The task is to pick, from 10 crystals of space group Pm, a crystal with an effective electron mass of 0.44 mₑ within 0.01 mₑ. We calculate the effective electron mass with GLLB-SC in GPAW, one candidate at a time. The geometries used here come from an earlier relaxation with PBEsol.

We begin from the minimum direct gap of each candidate, known from earlier calculations and shown in the table below.

| candidate | minimum direct gap (eV) |
|---|---|
| Mg4ZnCdAs4 | 1.2 |
| Pb4SeS3 | 0.8 |
| Cd3HgSeS3 | 1.3 |
| Zn3CdSeS3 | 2.9 |
| Al2GaInSe6 | 2.0 |
| ZrHfGeSnO8 | 4.3 |
| Si2Ge3SnN8 | 3.8 |
| Al3InP4 | 2.9 |
| Al3InAs4 | 2.2 |
| Al3InN4 | 3.6 |

Since earlier results for crystals of space group Pm show that a larger minimum direct gap mostly goes with a larger effective electron mass, this trend serves as a guide in the search.

A first calculation for Al3InP4 yields an effective electron mass of 0.33 mₑ.

That falls short, so a crystal with a larger minimum direct gap is next. For ZrHfGeSnO8, with a minimum direct gap of 4.3 eV, we find 0.44 mₑ.

This crystal is the one we were looking for, found after two runs.